### Crystals of space group I422: finding a match for a target formation energy

Which of these 8 crystals of space group I422 has a formation energy of 0.1361 eV/atom, within 0.0200 eV/atom? We find out by calculating formation energy for one candidate after another with LDA in VASP. Earlier calculations give us the volume per atom for each candidate, listed here:

```
candidate  volume per atom (Å³)
CoAuPb4                  22.238
CsKH2F4                  14.751
Al4CoCu                  13.535
ZnAl4Pt                  15.533
Al4CuRh                  14.576
GaIn3Te4                 28.572
Al4CuAg                  15.514
Al4CuPt                  14.969
```

In crystals of space group I422, the trend from earlier results is that the formation energy is mostly higher where the volume per atom is larger. We'll let that guide the choice.

We begin with Al4CuPt and get a formation energy of -0.4772 eV/atom. Too low. Next is CoAuPb4, whose volume per atom is larger at 22.238 Å³, and it gives 0.1298 eV/atom. So this is the crystal we were looking for.